This brief looks among 8 crystals that contain nitrogen for one with a band gap of 4.3 eV, with a tolerance of 0.1 eV. Runs use LDA in PySCF 2.15.1, one candidate at a time. The crystal structures were relaxed beforehand with r2SCAN+D3(BJ). Below, I list the known mean atomic mass of every candidate.

```
candidate  structure  mean atomic mass (u)
GaH2N           P3m1                  21.4
InB5N6         P-62m                  21.1
InH2N           P3m1                  32.7
InB2SbN2        P3m1                  47.7
AlH2N           P3m1                  10.8
B6SbN5         P-6m2                  21.4
Al2PN           P3m1                  24.7
InB2PN2         P3m1                  32.6
```

Earlier results for crystals that contain nitrogen show that those with a higher mean atomic mass mostly have a smaller band gap. I use this to guide the choice. I start with InB2PN2, which gives 0.0 eV. Below the target, so the next candidate should have a lower mean atomic mass. AlH2N, at 10.8 u, gives 4.3 eV. The result is close enough to 4.3 eV. I take this crystal as the answer.